# Which pressure brings Ba2SrTi3O9 (Cmmm) to the wanted change in volume per atom

You wanted to know at which pressure Ba2SrTi3O9 (Cmmm) has a change in volume per atom of -6.73 %, to within 0.30 %. I ran rigid-ion Morse in LAMMPS at several settings to find out. Runs are possible at 4, 8, 12 and 16 GPa and at no setting in between.

Starting at 12 GPa, the calculation gave -6.10 %. Too high, but with only one run I couldn't tell which way to move. A second run at 4 GPa gave -2.28 %. On the other side, at 16 GPa, the result was -7.73 %, after the last step had gone the wrong way. Neither of the adjacent settings 12 GPa and 16 GPa gets within the tolerance, although -6.73 % lies between what they give. The best of them is 12 GPa, with -6.10 %. By linear interpolation the target would be reached at about 13.5 GPa, which is not one of the available settings.